## Determination of the biaxial strain in the (11-20) plane at which Se (P3_221) attains a prescribed band gap

For Se (P3_221), the biaxial strain in the (11-20) plane is sought at which a band gap of 0.56 eV is obtained, with a tolerance of 0.01 eV. All runs were carried out with PBE in GPAW. The geometries were not relaxed in these calculations but had been optimized earlier with PBE+D3(BJ). The settings accessible to the calculations are restricted to -2, -1, 0, +1 and +2 %.

Starting at 0 %, the calculation yields 0.45 eV.

As the value is too low and one run gives no indication of the direction to take, the calculation is repeated at −2 %, yielding 0.56 eV. The result therefore agrees with the target of 0.56 eV within the tolerance, so no further runs were made. In total, two runs were required.